**Finding the biaxial strain in the (0001) plane that gives Mo2TeSeS2 (P3m1) a chosen in-plane stress**

We want the in-plane stress of Mo2TeSeS2 (P3m1) at -8.340 GPa, within 0.800 GPa. Calculations with LDA in SIESTA tell us which biaxial strain in the (0001) plane achieves this. Runs are available at -3, -1.5, +1.5 and +3 % and at no other setting, so the answer must be one of these.

A first calculation at -1.5 % gives -4.019 GPa. The last value is too high, and more stretching needs more tensile stress. So we step to -3 %, where the calculation returns -8.565 GPa. The result matches -8.340 GPa within the tolerance, which ends the search.